**Searching crystals with the rutile structure for a chosen electronic permittivity**

To find which of 12 crystals with the rutile structure reaches an electronic permittivity of 2.091, to within 0.200, the candidates go through PBE calculations in VASP one at a time. The following table lists the band gap of the candidates, known from earlier calculations.

```json
[
  {"candidate": "SrCl2", "band gap (eV)": 5.3},
  {"candidate": "MgCl2", "band gap (eV)": 4.5},
  {"candidate": "PbBr2", "band gap (eV)": 2.6},
  {"candidate": "CeO2", "band gap (eV)": 1.9},
  {"candidate": "CaF2", "band gap (eV)": 6.7},
  {"candidate": "ZnCl2", "band gap (eV)": 3.0},
  {"candidate": "PbI2", "band gap (eV)": 2.1},
  {"candidate": "BeF2", "band gap (eV)": 8.7},
  {"candidate": "ZnF2", "band gap (eV)": 3.5},
  {"candidate": "PbCl2", "band gap (eV)": 3.1},
  {"candidate": "MgH2", "band gap (eV)": 3.7},
  {"candidate": "CdF2", "band gap (eV)": 2.9}
]
```

Earlier results for crystals with the rutile structure show that those with a larger band gap mostly have a lower electronic permittivity. This guides the choice of the next candidate. The search starts with MgCl2, whose electronic permittivity turns out to be 2.973. That is too high, so the next candidate should have a larger band gap: CaF2, at 6.7 eV. It gives 2.074. This is the crystal the search was looking for, found after two runs.